**Finding the strain along [100] under uniaxial stress that gives Si4GeSnN8 (Pm) a chosen density**

This record follows a search for the strain along [100] under uniaxial stress that brings the density of Si4GeSnN8 (Pm) to 4.29 g/cm³, within 0.01 g/cm³. All runs used PET-OMAD-S in UPET. Calculations are available only at the following settings: -2.4, -1.2, 0, +1.2 and +2.4 %.

A first calculation at 0 % yields 4.23 g/cm³. We know that stretching a crystal usually lowers its density. With the value too low, the next run uses -2.4 % and gives 4.29 g/cm³. This is within tolerance: 4.29 g/cm³ at -2.4 %. The search took two runs.